### Tuning the Fermi velocity of AlCuSe2 (Amm2) by biaxial strain in the (001) plane

The target is a Fermi velocity of 8.29 ×10⁵ m/s for AlCuSe2 (Amm2), with an accepted deviation of 0.04 ×10⁵ m/s. The required biaxial strain in the (001) plane is found from a series of rev-vdW-DF2 calculations in Quantum ESPRESSO 7.5. The available settings are limited to -1, 0, +1 and +2 %, and no runs are possible at other values.

At 0 %, a value of 8.53 ×10⁵ m/s is obtained in the first run.

With the value too high and the direction unknown, the next run is placed at +2 %, where 8.01 ×10⁵ m/s is found.

A linear estimate places the target at about +0.9 %. Since +1 % is the nearest setting available, the next run is made there, with a result of 8.29 ×10⁵ m/s.

The search is complete after three runs: the setting +1 % gives 8.29 ×10⁵ m/s, which meets the target of 8.29 ×10⁵ m/s.

The runs are summarized in the following table in chronological order.

```
strain (%)  mean Fermi velocity (×10⁵ m/s)
0                                     8.53
2                                     8.01
1                                     8.29
```